Our goal: tune the biaxial strain in the (010) plane until the mean nearest-neighbour distance of AlAgSeS (Cc) comes to 2.4008 Å, to within 0.0009 Å. Each run is a MACE-MPA-0 calculation done in MACE 0.3.16. The list of possible settings is short: -1.5, -0.75, 0, +0.75 and +1.5 %. Nothing outside that list can be run.

A first run at -0.75 % gives 2.3929 Å. The value so far is too low. We know that stretching a crystal usually moves its atoms apart, so the next setting should be on the side this points to. That is 0 %, and it gives 2.3979 Å.

If we draw a straight line through the last two points, it hits the target near +0.43 %. So we run at +0.75 %, the closest available setting, and get 2.4013 Å. That is within the tolerance, and the search stops after three runs.